Find the strain along [0001] under uniaxial stress that brings the volume per atom of MoSeS (P-3m1) to 19.203 Å³ within 0.040 Å³. Calculations use PBE+D3(BJ) in GPAW 26.7.0. Calculations can only be run at the following settings: 0, +1.5, +3 and +4.5 %.

The first run, at 0 %, gives 18.446 Å³. So far the result is too low, and stretching a crystal usually gives it more volume. This points to +1.5 %, where we obtain 18.699 Å³. A straight line through the two latest results meets the target near +4.5 %, so the next run is at +4.5 %: 19.221 Å³. This is within the tolerance of the target, so the search ends here.